# Screening films with (010) faces that contain silicon by their work function

Here is our question. Which of 11 films with (010) faces that contain silicon has a work function of 4.83 eV, within 0.03 eV? We calculate the work function for one candidate at a time, using PBE in Quantum ESPRESSO. For each candidate, the mean nearest-neighbour distance has been calculated before. These values are collected below.

```
candidate        crystal structure                     film  mean nearest-neighbour distance (Å)
PtSi(010)                     Pnma                    9.1 Å                               2.3940
VW3Si8(010)                   Immm                    3.9 Å                               2.5006
TiPtSi2(010)                Pmn2_1                   11.3 Å                               2.5141
PdPt4Si2Ge(010)                  –  12 Å, Pd at the surface                               2.3917
TiSi2(010)                    Fddd                    8.3 Å                               2.5151
HfVSi4(010)                   Amm2                    3.6 Å                               2.4546
Pt4Si2GePb(010)                  –  12 Å, Pb at the surface                               2.4474
Pt2SiGe(010)                Pmc2_1                   12.2 Å                               2.4185
NiSi(010)                     Pmmn                    8.2 Å                               2.3207
CoAuSi2(010)                Pmn2_1                   16.4 Å                               2.3495
Pd2SiGe(010)                Pmn2_1                   11.6 Å                               2.4874
```

We can use earlier results for films with (010) faces that contain silicon. In these, a larger mean nearest-neighbour distance usually comes with a smaller work function. So the mean nearest-neighbour distance helps us choose.

Let us begin with PdPt4Si2Ge(010). Its work function is 4.76 eV. The target is higher than this. We move to a crystal with a smaller mean nearest-neighbour distance. That is CoAuSi2(010), at 2.3495 Å. The result is 4.83 eV. Here we have found the crystal we were looking for. No more candidates need checking.